The search covers 13 crystals that contain yttrium and looks for a minimum direct gap of 5.096 eV ± 0.200 eV. Each candidate gets its own r2SCAN+D3(BJ) calculation in the unnamed code.

The mean nearest-neighbour distance of each candidate is known from earlier calculations and appears below.

| candidate | mean nearest-neighbour distance (Å) |
|---|---|
| YScInN3 (P3m1) | 2.3105 |
| Y2Si2O7 (P2_1/m) | 1.7224 |
| YSc2GaN4 (I4/mmm) | 2.1695 |
| Y2Si2O7 (C2/m) | 1.7373 |
| YGaIn2N4 (Cm) | 2.0608 |
| LuYAl2O6 (Imm2) | 1.9425 |
| Y2TaN3O (Immm) | 2.0573 |
| Ba2YSbO6 (Fm-3m) | 2.2073 |
| YTaO4 (P2/c) | 1.9715 |
| YSc2InN4 (P2/m) | 2.2792 |
| LuYSe2F2 (R-3m) | 2.5546 |
| Y3AlN4 (Pm) | 2.0823 |
| Y3Sc4InN8 (Pmmm) | 2.3182 |

Earlier results for crystals that contain yttrium show a trend: as the mean nearest-neighbour distance grows, the minimum direct gap mostly falls. This trend steers the choice of the next candidate.

1. We start with YScInN3. Its minimum direct gap comes out as 2.393 eV.
2. That is too low, so the next candidate has a smaller mean nearest-neighbour distance: YTaO4, at 1.9715 Å. It gives 4.996 eV.

The value falls within the tolerance, which makes this the crystal the search looks for.